**Choosing the pressure that gives LaYAl2O6 (I-42m) a target volume per atom**

Problem: at which pressure does the volume per atom of LaYAl2O6 (I-42m) reach 10.198 Å³, within 0.010 Å³? We answer this with PBEsol calculations in VASP 6.6.1. Calculations are available only at the following settings: 0, 1.5, 3 and 4.5 GPa.

The first run, at 0 GPa, gives 10.418 Å³. Recall that pressure lowers the volume per atom. The value so far being too high, the next run takes 1.5 GPa, and the result is 10.343 Å³. Drawing a straight line through the last two points gives an estimate of about 4.4 GPa. We run the nearest setting, 4.5 GPa, and get 10.202 Å³. With 10.202 Å³ at 4.5 GPa, the target is met. In total, three runs were needed.